We searched for the pressure that brought the lattice parameter a of LiZnN (half-Heusler) to 4.75 Å, to within 0.01 Å, using LDA calculations in VASP. Only a fixed set of settings was available for the simulations: 0, 5, 10 and 15 GPa.

The initial run was made at 10 GPa and gave 4.70 Å. The value so far was too low. Since pressure usually shortens the lattice parameters, the next run used 5 GPa, which gave 4.75 Å. With that, the target of 4.75 Å was met, and the search stopped.